The target is a band gap of 4.3 eV for LiIO3 (P6_3), with a tolerance of 0.1 eV. The setting varied is thickness of a film with (10-10) faces. Each run is a vdW-DF-C09 calculation in SIESTA. The geometries used here come from an earlier relaxation with PBEsol. Runs are available only at 4.7, 9.4, 14 and 18.7 Å.

First run: 3.3 eV at 18.7 Å. An extreme setting was tried first. The value it gave was too low. Only one direction is left open. With 14 Å, the value is 3.4 eV. Still short of the target, though the last step helped. The search goes on to 4.7 Å. There the value is 4.3 eV. This is within the tolerance of the target. The search ends.

All runs described above are listed below in the order they were made.

```
thickness (Å),band gap (eV)
18.7,3.3
14,3.4
4.7,4.3
```